# Finding the share of In replaced by Al at which Sc3In2N5 (I4/mmm) attains a chosen volume per atom

Using r2SCAN in VASP, I searched for the share of In replaced by Al at which the calculated volume per atom of Sc3In2N5 (I4/mmm) equals 11.5 Å³ to within 0.1 Å³. Calculations can be carried out only at the following settings: 0, 25, 50, 75 and 100 %.

I began at 0 % and obtained 12.0 Å³. Starting from an extreme setting gave a value that was too high. With every remaining setting on one side, 25 % was tried next, and the result was 11.6 Å³. The result agrees with the target within the tolerance, and the search was complete after two runs.